## Selection of a crystal with a target transverse speed of sound from crystals that contain tantalum

The aim is to identify which of 12 crystals that contain tantalum has a transverse speed of sound of 3.3 km/s within 0.1 km/s. Candidates are calculated one after another with PBEsol in VASP.

The volume per atom of each candidate, known from earlier calculations, is listed below.

| candidate | structure | volume per atom (Å³) |
|---|---|---|
| TaNb2B6 | R-3m | 9.079 |
| TaW2CN2 | P-6m2 | 10.335 |
| HfTa2C3 | I4/mmm | 11.324 |
| LiTaO3 | P4/mbm | 11.314 |
| Y2TaNbO8 | P2 | 12.058 |
| TaSi2C3 | I-4m2 | 11.596 |
| Ba2TaSnO6 | Fm-3m | 14.920 |
| TaFe | CsCl type | 13.876 |
| TaMo3 | P4/mmm | 15.847 |
| TaAl | Cmmm | 16.367 |
| HfTaCN | P4/mmm | 11.163 |
| Ta2MoB6 | R-3m | 8.930 |

For crystals that contain tantalum, it is known from earlier results that a larger volume per atom is mostly accompanied by a lower transverse speed of sound. This trend is used to select the next candidate. A first calculation is made for HfTaCN, yielding 3.8 km/s. This result is above the target, so a crystal with a larger volume per atom is taken next: Y2TaNbO8, whose volume per atom is 12.058 Å³. It gives 3.3 km/s. The target is thereby met within the tolerance, and this crystal is taken as the one looked for.